Candidates are drawn from 12 crystals of space group I4_1/amd that contain selenium, and for each in turn the volume per atom is calculated with PBEsol in VASP 6.6.1. The aim is a value of 31.5 Å³, within 0.4 Å³. The mean atomic mass of each candidate is already known and is listed below.

```
candidate,mean atomic mass (u)
As2Se,76.3
LiFeSe2,55.2
EuVSe4,86.5
InAgSe2,95.2
ZrSiSe4,72.5
LuVSe4,90.3
Sb2Se,107.5
CsSeO4,46.0
P2Se,47.0
Bi2Se,165.6
LiSbSe2,71.7
LiScSe2,52.5
```

Earlier results for crystals of space group I4_1/amd that contain selenium show that those with a higher mean atomic mass mostly have a larger volume per atom. This guides the choice of candidate.

For LiSbSe2, the first candidate, the volume per atom comes out at 22.4 Å³. The result falls short of the target. The next candidate is therefore Bi2Se, whose mean atomic mass is higher at 165.6 u, and it yields 31.3 Å³. The result falls within the tolerance of the target, so this is the crystal being sought.